## Picking a crystal by density among crystals of space group Pm that contain nitrogen

We search 8 crystals of space group Pm that contain nitrogen for a density of 9.8 g/cm³, within 0.2 g/cm³, using r2SCAN calculations in VASP 6.6.1, one candidate after another.

Each candidate's mean atomic mass is given below. It does not need to be calculated:

```
candidate	mean atomic mass (u)
Ta8CN7	97.35
HfTiMo2N2	74.38
ZnGa2SnN4	47.45
ZnAl2SnN4	36.76
Nb3WC2N2	64.32
Si2SnN4	32.99
ZnIn2SnN4	58.72
Si2GeSn3N8	42.64
```

For crystals of space group Pm that contain nitrogen, the mean atomic mass and the density mostly rise together in earlier results, with a higher mean atomic mass going with a higher density. The choice below follows this.

We start with ZnGa2SnN4. Its density comes out as 6.3 g/cm³.

Too low. A higher mean atomic mass is needed, so HfTiMo2N2 (74.38 u) is next, giving 9.7 g/cm³.

The search among the candidates therefore ends with this crystal, whose result lies within the tolerance.